Which pressure brings the volume per atom of TaInAg2O5 (P4mm) to 13.78 Å³, within 0.08 Å³? Calculations with r2SCAN in VASP can answer this. Calculations can only be run at the following settings: 0, 5, 10 and 15 GPa.

At 0 GPa, the calculation gives 14.44 Å³.
At this point the result is too high. It is known that pressure lowers the volume per atom, so the search moves to 10 GPa. This gives 13.27 Å³.
Linearly, the target would be reached at about 5.6 GPa. The nearest setting available is 5 GPa, and it yields 13.79 Å³.
That is close enough to the target of 13.78 Å³, and the search concludes after three runs.